Adjusting the biaxial strain in the (11-20) plane to set the minimum direct gap of BP (wurtzite)

Calculations at the GFN1-xTB level in tblite 0.8.0 were used to locate the biaxial strain in the (11-20) plane at which BP (wurtzite) attains a minimum direct gap of 2.59 eV, to within 0.02 eV. Runs can be carried out only at 0, +0.8, +1.6 and +2.4 %, with no intermediate settings.

The search starts at 0 % with a result of 2.62 eV. With the first run placed at one end of the range of settings and its result too high, all remaining candidates lie on a single side. Among them, +1.6 % comes next, and it gives 2.42 eV. Since the target falls between the values at 0 % and +1.6 %, we chose +0.8 %, which lies in between, and obtained 2.58 eV. With this result inside the tolerance, the search stops, having taken three runs in total.